I sought the pressure at which the volume per atom of Ga3AsP2 (P3m1) reaches 19.40 Å³ within 0.07 Å³, using PBEsol calculations in VASP. Calculations can be carried out only at the following settings: 0, 2, 4, 6 and 8 GPa.

The initial calculation at 0 GPa resulted in 20.91 Å³. The value obtained so far was too high. Since pressure lowers the volume per atom, I chose 4 GPa as the next setting, which gave 19.98 Å³. A linear estimate from the last two runs places the target near 6.5 GPa. I therefore ran at 6 GPa, the closest setting available, and obtained 19.59 Å³. The value moved toward the target without reaching it. I therefore continued to 8 GPa and obtained 19.24 Å³. No available setting reached the target. The neighbouring settings 6 GPa and 8 GPa gave results on either side of 19.40 Å³, but neither fell within the tolerance. The closer of the two was 8 GPa, with 19.24 Å³, and a linear interpolation between them places the target at about 7.1 GPa.

The runs discussed so far are summarised below, in the order in which I made them.

```
pressure (GPa)  volume per atom (Å³)
0                              20.91
4                              19.98
6                              19.59
8                              19.24
```